This section looks for the strain along [11-20] under uniaxial stress that gives MgZnGe2O6 (R3) a mean nearest-neighbour distance of 1.914 Å, within 0.001 Å. All runs use PBE+D3(BJ) in SIESTA. Calculations are available only at -2.4, -1.6, -0.8 and 0 %.

The starting point is 0 %. There the value is 1.926 Å. A result that is too high calls for a change of setting. The change is chosen because stretching a crystal usually moves its atoms apart. -1.6 % is taken next. It yields 1.917 Å. A linear estimate gives about -2.13 %. The run is made at -2.4 %, as close as the settings allow. The result is 1.913 Å. The tolerance is met. The search took three runs in total.